The exercise asked at which shear strain between [100] and [001] the mean nearest-neighbour distance of GeSnO4 (P-42_1m) reached 1.925 Å, within 0.001 Å. Calculations with rigid-ion Morse in LAMMPS were used to answer it. The available settings were 0, +1.12, +2.25 and +3.38 %, and no calculations were made between or beyond them.

Starting at +1.12 %, we found 1.928 Å. The value was too high. Since one run could not tell us the direction, we tried +2.25 % next and obtained 1.925 Å. This was within the tolerance of the target, and the search ended after two runs.